Finding the share of Pt replaced by Zn that gives Al2Pt (antifluorite) a chosen lattice parameter a

The question is at which share of Pt replaced by Zn the lattice parameter a of Al2Pt (antifluorite) reaches 5.916 Å. A tolerance of 0.002 Å is allowed. Calculations with SOGGA11 in VASP 6.6.1 answer it. The search is limited to the settings 0, 6.25, 12.5 and 25 %.

The first run is at 6.25 %. It gives 5.926 Å. This is too high. One run does not show which way to go. A second run at 0 % gives 5.916 Å. That lies within the tolerance. The search took two runs.